## Finding the strain along [100] under uniaxial stress at which BaTiO3 (P4mm) reaches a target minimum direct gap

We sought the strain along [100] under uniaxial stress at which the minimum direct gap of BaTiO3 (P4mm) reaches 2.216 eV, within 0.008 eV, using PBEsol calculations in the unnamed code. Within this study, runs can be made at -2, -1, 0, +1 and +2 % and at no other setting.

At +1 %, the initial calculation yields 2.175 eV. A second run at 0 %, made because the first value was too low and the direction not yet known, yields 2.219 eV. The result agrees with the target of 2.216 eV within the tolerance, so the search stopped here. Between the runs, interpolation places 2.216 eV at about +0.07 %.